KLaZrSnO6 (I-4): control of the mean nearest-neighbour distance by variation of the biaxial strain in the (110) plane

Calculations with CHGNet 0.3.0, performed in the chgnet package, are used to find the biaxial strain in the (110) plane that brings the mean nearest-neighbour distance of KLaZrSnO6 (I-4) to 2.2079 Å within 0.0020 Å. Runs are possible at -2, -1, 0, +1 and +2 % only, and no other settings were considered.

The first calculation, at 0 %, gives 2.2018 Å. It is known that stretching a crystal usually moves its atoms apart. With the value so far too low, +1 % was therefore calculated next, giving 2.2091 Å.

This is within the tolerance of the target, 2.2079 Å, and the search was ended after two runs. An interpolation between the runs places the exact value of 2.2079 Å at about +0.84 %.